Calculations with PBEsol in VASP were used to determine at which biaxial strain in the (0001) plane the volume per atom of Al3In2As5 (R3m) comes to 24.4 Å³, within 0.1 Å³. Runs are available at -4.5, -3, -1.5 and 0 % and at no other settings, which means the setting in question can only be one of these.

Starting at 0 %, the calculation gives 24.9 Å³.

It is known that stretching a crystal usually gives it more volume. With the current value too high, this pointed the search toward -1.5 %, and the run there gave 24.4 Å³. That is close enough to 24.4 Å³ to fall within the tolerance, and no further runs were needed.